Control of the mean nearest-neighbour distance of BaAg2O2 (I4_1/amd) by the biaxial strain in the (110) plane

At which biaxial strain in the (110) plane does the mean nearest-neighbour distance of BaAg2O2 (I4_1/amd) reach 2.196 Å, within 0.001 Å? PW91 calculations in SIESTA answer this. Calculations are available only at the following settings: -0.5, 0, +0.5 and +1 %.

At 0 %, the first run yields 2.202 Å. The value so far is too high. Since stretching a crystal usually moves its atoms apart, the next run uses -0.5 %, which gives 2.196 Å. The value falls inside the tolerance around the target, 2.196 Å, and the search ends.